A target Fermi velocity among crystals that contain antimony

Task: pick out, from 14 crystals that contain antimony, one with a Fermi velocity of 13.665 ×10⁵ m/s (within 0.200 ×10⁵ m/s). The Fermi velocity comes from LDA runs in Quantum ESPRESSO, one crystal per run. Earlier calculations give the mean nearest-neighbour distance of each candidate. They are listed below.

| candidate | structure | mean nearest-neighbour distance (Å) |
|---|---|---|
| GaSbN2 | P-4m2 | 2.0299 |
| ZrSb | rock salt | 2.8671 |
| Al2SbP | R-3m | 2.5956 |
| NbCoSb | half-Heusler | 2.5366 |
| BSbN2 | P-6m2 | 1.9085 |
| PdSb | NiAs type | 2.7221 |
| MgAgSb | half-Heusler | 2.7719 |
| MgPtSb | half-Heusler | 2.6937 |
| AlSbN2 | R-3m | 2.1713 |
| Li2PtSb | F-43m | 2.6913 |
| FeSb | NiAs type | 2.5153 |
| B2SbN | P3m1 | 1.7674 |
| MgNiSb | half-Heusler | 2.5750 |
| SnSb | rock salt | 3.0181 |

Earlier work on crystals that contain antimony helps here. In those crystals, the Fermi velocity mostly rises as the mean nearest-neighbour distance rises. So we pick candidates accordingly. First up is PdSb, with a result of 8.201 ×10⁵ m/s. Too low. The next candidate should have a larger mean nearest-neighbour distance. We take ZrSb (2.8671 Å), which gives 6.136 ×10⁵ m/s. This goes the wrong way. ZrSb breaks the rule of thumb, which shows that the mean nearest-neighbour distance alone does not decide. The search continues. A larger mean nearest-neighbour distance should bring the value up. So we try SnSb, at 3.0181 Å. The result is 13.793 ×10⁵ m/s. That matches 13.665 ×10⁵ m/s. The search ends after three runs.